Which of 14 crystals that contain antimony has a density of 6.52 g/cm³, within 0.20 g/cm³? The density is calculated with PBEsol in the unnamed code, one candidate at a time. The mean atomic mass of the candidates, known in advance, is listed below.

| candidate | mean atomic mass (u) |
|---|---|
| Ge2BiSbTeSe4 (Cm) | 102.16 |
| In3Sb2P (P3m1) | 103.16 |
| Al4SbAsP2 (I-42m) | 45.82 |
| GaInBiSb (R3m) | 128.82 |
| Bi7Sb (R3m) | 198.08 |
| GaInSbN (R3m) | 80.08 |
| Ga2SbP (Ima2) | 73.05 |
| Ga3Sb2P (Imm2) | 80.61 |
| AlGa3InSb5 (R3m) | 95.98 |
| Li4Ag2BiSb (P-4m2) | 71.78 |
| Ga8SbP7 (F-43m) | 56.02 |
| Ge7SnSb4 (P2) | 92.85 |
| Ag6Au2Pb6BiSb (Amm2) | 163.44 |
| ScSb (rock salt) | 83.36 |

Among crystals that contain antimony, a higher mean atomic mass has mostly gone with a higher density in earlier results, and the search uses this as a guide.

For the first candidate, Ga8SbP7, the density comes out as 4.41 g/cm³.

To raise the result, a crystal with a higher mean atomic mass is taken: AlGa3InSb5 (95.98 u). Its result is 5.33 g/cm³.

By a linear estimate, the target lies at a mean atomic mass of about 147.67 u. The next candidate is Ag6Au2Pb6BiSb, nearest at 163.44 u, with a result of 11.41 g/cm³.

A straight line through the last two results puts the target at a mean atomic mass of about 109.18 u. Of the crystals left, In3Sb2P comes nearest (103.16 u) and gives 5.45 g/cm³.

The value is too low. With a higher mean atomic mass of 128.82 u, GaInBiSb is next and gives 6.45 g/cm³.

Its result meets the target of 6.52 g/cm³ within the tolerance, and the search among the crystals ends.